Aim: to find which of 13 crystals of four elements has a minimum direct gap of 4.732 eV, within 0.200 eV. The minimum direct gap is calculated with PBE0@PBE in GPAW, one candidate at a time. The structures used here come from an earlier relaxation carried out with PBE. The mean atomic mass of each candidate is already known and is listed below.

| candidate | mean atomic mass (u) |
|---|---|
| MgZn3Se2S2 (P3m1) | 55.3 |
| LaAl2BiO6 (I-42m) | 49.8 |
| In2GeSnO7 (Cm) | 48.5 |
| Rb2SrPbBr6 (P2_1/c) | 94.5 |
| Y2TaNbO8 (C222) | 48.3 |
| LaAl2BiO6 (P4/mmm) | 49.8 |
| HfGe2SnO8 (I-4m2) | 47.5 |
| MgMoH2O5 (P-1) | 22.5 |
| Sr2ZrSnO6 (I4/m) | 48.1 |
| Zn3HgSeS3 (P3m1) | 71.5 |
| LiHf2AlO6 (Pmm2) | 48.7 |
| ZnPbSeS (Pmm2) | 95.9 |
| Pb6Te3Se2S (C2/m) | 151.3 |

Within crystals of four elements, the mean atomic mass and the minimum direct gap have so far tended to move in opposite directions, those with a higher mean atomic mass mostly having a smaller minimum direct gap. This informs the selection.

First to be calculated is Sr2ZrSnO6, with 6.475 eV. This is too high, so a crystal with a higher mean atomic mass is taken next: Rb2SrPbBr6, with 94.5 u. It gives 4.067 eV. A straight line through the last two results puts the target at a mean atomic mass of about 81.7 u. Of the remaining candidates, Zn3HgSeS3 (71.5 u) comes nearest, and it gives 1.678 eV. Deviation from the rule for Zn3HgSeS3: result further from target. The mean atomic mass is not all that counts. Search continued. Since the value lies below the target, Y2TaNbO8 is chosen for its lower mean atomic mass of 48.3 u. Its result is 4.696 eV. This crystal meets the target of 4.732 eV, which concludes the search after four runs.